This search looks for the strain along [0001] under uniaxial stress at which the band gap of Zn2TeS (R3m) comes to 0.28 eV, within 0.01 eV, using PBE in FLEUR. For this question, the workflow performs runs at 0, +0.75, +1.5 and +2.25 % and at no intermediate setting.

Starting at 0 %, the calculation gives 0.32 eV. The first run uses a setting at the end of the available range and gives a value that is too high. Only settings on one side remain, so the next run uses +1.5 %, which gives 0.24 eV.

The last two runs, joined by a straight line, point to roughly +0.75 %. At +0.75 %, the nearest available setting, the result is 0.28 eV. That is within the tolerance, which ends the search after three runs.